Which of 14 crystals that contain molybdenum has a minimum direct gap of 0.96 eV, within 0.04 eV? The minimum direct gap was calculated for one candidate at a time with PBE in GPAW 26.7.0. Structural relaxation was carried out beforehand with rev-vdW-DF2, and the resulting structures were used without further change. Each candidate is listed below together with its known mean atomic mass.

| candidate | mean atomic mass (u) |
|---|---|
| WMoTe4 (P-6m2) | 132 |
| Mo2Te3Se (P3m1) | 109 |
| WMoSe4 (Cc) | 99 |
| WMo3Te5Se3 (P3m1) | 112 |
| WMoO6 (Amm2) | 47 |
| WMoSe4 (P-3m1) | 99 |
| WMo3Te8 (P-6m2) | 124 |
| Mo2SeS3 (Cm) | 61 |
| MoSiN2Cl4 (Amm2) | 37 |
| MoTeS (Pm) | 85 |
| MoS2 (P6_3/mmc) | 53 |
| MoSeS (P-6m2) | 69 |
| WMoS4 (P-3m1) | 68 |
| W2Mo2TeSe7 (P3m1) | 103 |

Among crystals that contain molybdenum, a higher mean atomic mass has in earlier results mostly gone together with a smaller minimum direct gap, and the search makes use of this.

A first calculation on WMoTe4 yields 0.91 eV.

The next candidate is WMo3Te8, selected for its lower mean atomic mass of 124 u, since the previous value was too low. Its result is 0.94 eV.

This is the crystal that was looked for, and the search concludes after two runs.